Suppose we need the density of TaAlO4 (Cmmm) to be 7.282 g/cm³, within 0.010 g/cm³. Calculations with PBEsol in SIESTA tell us which pressure achieves this. Calculations are available only at the following settings: 0, 3, 6 and 9 GPa.

A first calculation at 9 GPa yields 7.556 g/cm³. The value so far is too high. Since pressure raises the density, the next setting to try is 6 GPa, which gives 7.469 g/cm³.

From a linear estimate based on the last two runs, the target should be reached near -0.4 GPa. The closest setting we can use is 0 GPa, and it yields 7.279 g/cm³. That is close enough to the target of 7.282 g/cm³, and the search stops.